Finding the biaxial strain in the (001) plane that gives Si2GeN4 (Imma) a desired mean nearest-neighbour distance

At which biaxial strain in the (001) plane does the mean nearest-neighbour distance of Si2GeN4 (Imma) come to 1.8481 Å, within a tolerance of 0.0010 Å? To answer this, a series of GFN1-xTB calculations was run in tblite 0.8.0. Calculations are available only at -2.4, -1.6, -0.8 and 0 %, so the answer can be given only in terms of these settings.

The first setting tried is 0 %, which gives 1.8508 Å.

The value obtained so far is too high, and since stretching a crystal usually moves its atoms apart, the next run was placed at -0.8 %, which gave 1.8453 Å.

The search ends without a setting that meets the tolerance. The target of 1.8481 Å lies between the results at the neighbouring settings -0.8 % and 0 %, yet neither comes close enough, the nearer being 0 % with 1.8508 Å. A straight line between the two results would reach the target at about -0.39 %.